Problem: which of 11 single layers has an electron affinity of 1.46 eV, within 0.20 eV? The electron affinity is calculated with PBEsol in PySCF, one candidate at a time. The band gap of each candidate is known from earlier calculations:

<table>
<tr><th>candidate</th><th>band gap (eV)</th></tr>
<tr><td>Bi2Se3</td><td>0.850</td></tr>
<tr><td>WTeSe</td><td>1.409</td></tr>
<tr><td>Bi2Te3</td><td>0.915</td></tr>
<tr><td>AlB3N4</td><td>4.464</td></tr>
<tr><td>Bi2Sb2Te5Se</td><td>0.640</td></tr>
<tr><td>PbBi2Te4</td><td>0.874</td></tr>
<tr><td>Sb2O3</td><td>3.424</td></tr>
<tr><td>NiCl2</td><td>1.111</td></tr>
<tr><td>Bi2S3</td><td>1.021</td></tr>
<tr><td>GeBi2Te4</td><td>0.783</td></tr>
<tr><td>BN</td><td>4.620</td></tr>
</table>

To choose the next candidate, use the trend seen earlier for single layers: those with a larger band gap mostly have a smaller electron affinity. For Bi2S3, the first candidate, the calculation gives 5.33 eV. That is too high, so a crystal with a larger band gap comes next: BN, with a band gap of 4.620 eV. It gives 1.36 eV. The search therefore ends here, after two runs, with the crystal that reaches 1.46 eV.